## Selection of a crystal of prescribed volume per atom from crystals that contain rubidium

Sequential PET-MAD-S 1.6 calculations in UPET 0.3.1 are used to identify, among 8 crystals that contain rubidium, a crystal with a volume per atom of 18.42 Å³ within 0.90 Å³.

The following table lists the known mean atomic mass of each candidate.

```
candidate                  mean atomic mass (u)
RbWAs2F (P4/mmm)                             88
RbNbF3 (cubic perovskite)                    47
CsRbInAgF6 (F-43m)                           56
RbK2Bi (Heusler)                             93
Rb3Sb (P6_3/mmc)                             95
CsRbInAgBr6 (F-43m)                          92
CsRbInAgCl6 (F-43m)                          65
Rb4ZnP2 (R-3m)                               67
```

Candidates are ordered using a trend found earlier for crystals that contain rubidium, in which a higher mean atomic mass mostly goes with a larger volume per atom.

The first candidate, CsRbInAgCl6, gives a volume per atom of 28.69 Å³. This is above the target, so the next candidate has a lower mean atomic mass: RbNbF3, with a mean atomic mass of 47 u. It gives 16.04 Å³. The value falls short of the target. CsRbInAgF6, whose mean atomic mass is higher at 56 u, is calculated next. It gives 18.22 Å³. With this result, the crystal matching the target of 18.42 Å³ is found.